Among 9 crystals of space group P-42_1m, the one with a formation energy of -2.095 eV/atom, within 0.100 eV/atom, was sought. The formation energy was calculated for one candidate at a time at the PBEsol level with Quantum ESPRESSO.

Earlier calculations provide the volume per atom for every candidate. These values are given below.

```
candidate  volume per atom (Å³)
CrWO4                    10.139
LiMnPO4                  12.566
IrWO4                    11.001
NaGe5                    20.417
HfGeO4                   10.938
NaPb5                    32.371
NaSn5                    28.867
NaSi5                    17.831
MgTa2O6                  11.535
```

The choice of the next candidate was based on earlier results for crystals of space group P-42_1m, according to which a larger volume per atom is mostly accompanied by a higher formation energy.

Initially, NaSi5 was calculated, and its formation energy was found to be 0.112 eV/atom. As the value was too high, CrWO4 was taken next because of its smaller volume per atom of 10.139 Å³. A value of -2.079 eV/atom was obtained. Agreement within the tolerance was thereby obtained, and the search among the crystals was ended after two runs.